Find the shear strain ε_xy for which the energy above the undeformed crystal of Ba (bcc) equals 2.5 meV/atom, within 0.2 meV/atom. The calculations use PBEsol and run in the unnamed code. Calculations are available only at +0.29, +0.57, +0.86, +1.14, +1.43, +1.71 and +2 %.

We start at +1.43 %. The result is 1.7 meV/atom.

We have a value that is too low. It is known that the energy rises as the crystal is deformed further. This points to +2 % as the next setting. That run gives 3.2 meV/atom.

The target falls between the values at +1.43 % and +2 %. The next setting, +1.71 %, lies between them. It gives 2.4 meV/atom.

The target of 2.5 meV/atom is reached within the tolerance. The search ends after three runs.